Our target is a density of 2.370 g/cm³ for SiO2 (P6_222), with a tolerance of 0.004 g/cm³. The setting we vary is the biaxial strain in the (10-10) plane, and each run uses PBEsol in VASP 6.6.1. The workflow can run calculations only at -1.2, 0, +1.2 and +2.4 %.

The search begins with a run at 0 %, which gives 2.400 g/cm³. The current value is too high. Since stretching a crystal usually lowers its density, the next setting has to lie on the side that corrects this, which is +1.2 %. It gives 2.373 g/cm³. That is close enough to 2.370 g/cm³ to fall within the tolerance, and the search stops after two runs.